The task is to find, among 10 crystals that contain gold, one with a density of states near the Fermi level of 0.28 states/eV per atom ± 0.01 states/eV per atom. The candidates are calculated one after another with PBE+SOC in GPAW. The crystal structures were relaxed beforehand with PBEsol.

The mean atomic mass of each candidate is already known and listed below.

| candidate | mean atomic mass (u) |
|---|---|
| AlAuSe2 (R3m) | 95.5 |
| CuAuSb2 (P-3m1) | 126.0 |
| In3Cu4Au (P-6m2) | 99.5 |
| Lu4Ag2AuIr (R-3m) | 163.1 |
| AlAuTe2 (R3m) | 119.8 |
| Al2Au (antifluorite) | 83.6 |
| In4Au (C2/m) | 131.2 |
| NiAuPdSn (P3m1) | 120.2 |
| Lu4Ag2AuPt (R-3m) | 163.5 |
| Hf2Au (I4/mmm) | 184.7 |

For crystals that contain gold, earlier results indicate that a higher mean atomic mass mostly goes with a higher density of states near the Fermi level. The search uses this relation.

The search begins with In3Cu4Au, and the result is 0.33 states/eV per atom. The last value is too high. Choosing a lower mean atomic mass leads to Al2Au, with a mean atomic mass of 83.6 u, which gives 0.28 states/eV per atom. With a result this close to 0.28 states/eV per atom, this crystal is the one looked for, and the search is complete.